### Tuning the volume per atom of SiGeO4 (C2) by biaxial strain in the (001) plane

To pin down the biaxial strain in the (001) plane at which SiGeO4 (C2) had a volume per atom of 16.34 Å³, within 0.03 Å³, a series of PBE runs was made in VASP 6.6.1. Only a fixed set of settings was available for the simulations: -0.75, 0, +0.75 and +1.5 %.

At 0 %, the starting point, the result was 16.12 Å³. With the current value too low, the search drew on a basic fact: stretching a crystal usually gives it more volume. Following it, the next run was made at +0.75 % and gave 16.35 Å³. With that, the target of 16.34 Å³ was met, and the search stopped.